This record follows a search for the strain along [001] under uniaxial stress that brings the mean nearest-neighbour distance of B4AsP3 (I-42m) to 1.9800 Å, within 0.0005 Å. All runs used GFN1-xTB in tblite. Results can be looked up for the settings -3, -2, -1 and 0 %, but not for any intermediate setting.

Starting at 0 %, we obtain 1.9876 Å. We know that stretching a crystal usually moves its atoms apart. With the value too high, the next run uses −1 % and gives 1.9838 Å. A straight line through the last two runs reaches the target at about −2.0 %. The nearest setting available is −2 %, which gives 1.9803 Å. The result lies within the tolerance, and no further runs are needed.